Using AM05 in SIESTA 5.4.2, the band gap was calculated for one candidate at a time, to find which of 9 crystals that contain arsenic reaches 0.66 eV, within 0.03 eV. Structures were relaxed with PBEsol first, and the properties were then calculated on those fixed structures with a different method. Below are the candidates with their mean atomic mass, a property known in advance.

| candidate | structure | mean atomic mass (u) |
|---|---|---|
| Al2In2As3P | Pmm2 | 67.4 |
| AlGa2In2As5 | R3m | 77.1 |
| Be4CuAs3 | P-6m2 | 40.5 |
| GaInSbAs | P3m1 | 95.3 |
| GaIn2BAs4 | I-4 | 76.2 |
| Ga3In2As5 | C2 | 81.3 |
| Ga5As4P | I-4m2 | 67.9 |
| In2AsN | P3m1 | 79.6 |
| Ba2Cu2AsP | P-6m2 | 84.6 |

Within crystals that contain arsenic, the mean atomic mass and the band gap have mostly moved in opposite directions in earlier results: a higher mean atomic mass, a smaller band gap. That helps decide where to look.

The first candidate is Ga5As4P, whose band gap comes out at 0.86 eV. Since the value is too high, the next candidate should have a higher mean atomic mass. That is GaIn2BAs4, at 76.2 u, and it yields 0.64 eV. This crystal meets the target of 0.66 eV and is the one we wanted. The search took two runs.